# Finding the share of As replaced by P that gives LiZnAs (half-Heusler) a chosen volume per atom

This section determines the share of As replaced by P that brings the volume per atom of LiZnAs (half-Heusler) to 16.3 Å³ within 0.1 Å³. The calculations use r2SCAN in the unnamed plane-wave code. The setting must come from the list 0, 25, 50, 75 and 100 %, as these are the only values at which a run is possible.

We begin at 0 % and obtain 17.2 Å³. With the first run at the outermost setting and its value too high, all remaining settings lie on a single side. The calculation therefore continues with 50 %, which yields 16.3 Å³. This lies within the tolerance, and the search ends after two runs.